The question was at which share of La replaced by Lu the mean nearest-neighbour distance of LaS (rock salt) would reach 2.94 Å, within 0.01 Å. Calculations with PET-OMat-S in UPET 0.3.1 were used to answer it. Only the settings 0, 25, 50, 75 and 100 % were open to calculation.

The first run, at 100 %, gave 2.69 Å. A value that was too low came from the first run, which had used the outermost setting. This left settings on a single side, and the run with 50 % that came next gave 2.83 Å. A straight line through the two most recent runs met the target at roughly 11 %. Since 0 % was the nearest available setting, it was taken next. It gave 2.94 Å. The result was therefore close enough to the target of 2.94 Å, and no further runs were made.